## Screening films with (10-10) faces that contain tellurium by their surface energy

Which of 11 films with (10-10) faces that contain tellurium has a surface energy of 0.551 J/m², within 0.020 J/m²? To find out, the surface energy is calculated for one candidate at a time with PBE in GPAW.

Each candidate's mean nearest-neighbour distance is available from earlier calculations, and the table that follows sets these values side by side.

| candidate | crystal structure | film | mean nearest-neighbour distance (Å) |
|---|---|---|---|
| MnFeTe2(10-10) | P-3m1 | 10.8 Å | 2.602 |
| Mg3Cd3Te2SeS3(10-10) | P31m | 13.0 Å | 2.527 |
| TlMo3Te3(10-10) | P6_3/m | 8.4 Å | 2.827 |
| IrTe2(10-10) | CdI2 type | 10.2 Å | 2.603 |
| CoNiTe4(10-10) | P-3m1 | 10.0 Å | 2.508 |
| PtTe2(10-10) | CdI2 type | 3.5 Å | 2.645 |
| HgTe(10-10) | P3_221 | 11.0 Å | 2.753 |
| CrTe(10-10) | NiAs type | 3.6 Å | 2.805 |
| ZnTe(10-10) | wurtzite | 15.1 Å | 2.630 |
| CdTe(10-10) | wurtzite | 16.1 Å | 2.817 |
| InTe(10-10) | NiAs type | 15.0 Å | 3.093 |

The choice of candidates is guided by what earlier results show for films with (10-10) faces that contain tellurium, namely that those with a larger mean nearest-neighbour distance mostly have a lower surface energy. Our first calculation is for CdTe(10-10), and it returns a surface energy of 0.182 J/m². The result falls short of the target. We therefore choose Mg3Cd3Te2SeS3(10-10), with its smaller mean nearest-neighbour distance of 2.527 Å, and the calculation gives 0.239 J/m². Because the last value is too low, the next candidate should have a smaller mean nearest-neighbour distance. CoNiTe4(10-10), at 2.508 Å, is chosen and yields 0.538 J/m². With that, the search is over, since this crystal matches the target within the tolerance after three runs.